Our goal here is a formation energy of −0.171 eV/atom for AuCl (I4_1/amd), within 0.002 eV/atom. We vary the share of Cl replaced by Br and calculate each setting with PBE+D3(BJ) in VASP. The runs are limited to 0, 25, 50, 75 and 100 %, and nothing in between.

We begin with 0 %, which gives −0.198 eV/atom. Starting at an end of the range, we get a value that is too low. That leaves one direction to search in. 50 % comes next and gives −0.180 eV/atom.

We take a linear estimate through the last two runs: about 75 %. The nearest available setting, 75 %, gives −0.171 eV/atom. We are within the tolerance now, so we can stop. In total it takes three runs.